The goal is the thickness of a film with (110) faces that brings the mean nearest-neighbour distance of Li2S (antifluorite) to 2.438 Å, within 0.004 Å. We calculate with SevenNet-0 in SevenNet 0.13.0. The data set contains runs at 4, 10.1, 16.1 and 22.1 Å only.

The first run, at 4 Å, gives 2.376 Å.

A value that is too low at the outermost setting leaves only one direction open. The search therefore tries 16.1 Å next and obtains 2.439 Å.

This value falls within the tolerance of the target, so the search ends here after two runs.